**A search among crystals that contain gallium for a chosen Debye temperature**

This search looks among 10 crystals that contain gallium for a Debye temperature of 489.26 K within 10.00 K. Candidates are taken one by one, and each is calculated with PET-OMAD-S in UPET. Earlier calculations provide the volume per atom of all candidates, listed here.

| candidate | structure | volume per atom (Å³) |
|---|---|---|
| Zr2GaSb | Amm2 | 20.477 |
| GaInSb2 | Ima2 | 31.545 |
| Ga2HgSe4 | I-4 | 25.294 |
| Ga4Cu2P2Se3S | C2 | 20.428 |
| Al2GaInP4 | P-42m | 21.510 |
| YSc2Ga2N5 | R3m | 11.045 |
| LaGa3Pt | I4mm | 19.520 |
| Ga2CS | P3m1 | 15.809 |
| Ga6PN5 | P31m | 12.586 |
| Ti6Ga2B | P-62m | 14.878 |

Among crystals that contain gallium, a larger volume per atom has mostly gone with a lower Debye temperature in earlier results. This guides which candidate to try next.

First, Ga4Cu2P2Se3S is calculated, with a result of 317.08 K. This is too low, so we move to a crystal with a smaller volume per atom: Ga6PN5, with 12.586 Å³. It gives 563.46 K. A linear estimate from the last two results places the target near a volume per atom of 14.948 Å³. The nearest remaining candidate is Ti6Ga2B (14.878 Å³), which yields 484.73 K. With this result inside the tolerance, the search stops here, after three runs.